We have 13 crystals that contain titanium, and we want to find one with a formation energy of -0.55 eV/atom, within 0.10 eV/atom. The formation energy is calculated with PBE in Quantum ESPRESSO 7.5, one candidate at a time. The following table gives one value per candidate: its mean nearest-neighbour distance, as found in earlier calculations.

```
candidate,structure,mean nearest-neighbour distance (Å)
SrTi2PbO6,P4mm,2.02
Ti3CoPd2Ge3,Amm2,2.49
ZrTi3S5O3,Amm2,2.08
HfTi3N4,C2/m,2.12
MgTiHg6,P-6m2,3.00
NaTi2BiO6,C2/m,1.95
SrLiTiH6,F-43m,1.97
Ba2TiSnO6,Fm-3m,2.19
Ti2Pb2P3Cl3,P-6m2,2.64
MgTiO3,cubic perovskite,2.07
ZrHfTi2O8,I-4,1.91
ZrTiNbN3,Imm2,2.18
TiMo4,I4/m,2.73
```

Let us use what is already known about crystals that contain titanium. For these crystals, earlier results show that a larger mean nearest-neighbour distance mostly comes with a higher formation energy, and this helps us decide which candidate to try.

1. We begin the search with ZrHfTi2O8. The result is -3.25 eV/atom.
2. Too low. So the next pick has a larger mean nearest-neighbour distance. TiMo4, with 2.73 Å, gives -0.12 eV/atom.
3. From a straight line through the two most recent results, we aim for a mean nearest-neighbour distance of about 2.62 Å. The nearest candidate left is Ti2Pb2P3Cl3, at 2.64 Å, and the calculation gives -0.61 eV/atom.

The calculation for Ti2Pb2P3Cl3 gives -0.61 eV/atom, which is close enough to -0.55 eV/atom. We are done after three runs.